Finding the pressure that gives ZrO2 (P4_2/nmc) a target density

This search asks at which pressure the density of ZrO2 (P4_2/nmc) reaches 6.349 g/cm³, within 0.010 g/cm³. PET-OMAD-S calculations in UPET 0.3.1 answer it. A run is possible at 0, 2, 4 and 6 GPa, and at no setting in between or beyond.

A first run at 0 GPa returns 6.154 g/cm³.

The current value is too low, and pressure raises the density. The search therefore continues with 2 GPa, where it finds 6.222 g/cm³.

A straight line through the last two runs reaches the target at about 5.7 GPa. The nearest available setting is 6 GPa, which gives 6.350 g/cm³.

The result is close enough to the target, and no further run is needed.